The goal is a volume per atom of 26.007 Å³ for As8Te9 (R-3m), within 0.020 Å³. The setting varied is the biaxial strain in the (0001) plane. Calculations use PBE+D3(BJ) in VASP. Only the settings -1.5, -1, -0.5 and 0 % are available for runs.

The search starts at 0 %. The result is 26.114 Å³.

The current value is too high. It is known that stretching a crystal usually gives it more volume. The search therefore moves to -1 %, which gives 25.884 Å³.

A straight line through the last two runs reaches the target at about -0.47 %. The nearest available setting is -0.5 %. The run at -0.5 % gives 25.998 Å³.

This meets the tolerance. The workflow ends the search.

The table that follows gives all runs in the sequence in which they were carried out.

```
strain (%)	volume per atom (Å³)
0	26.114
-1	25.884
-0.5	25.998
```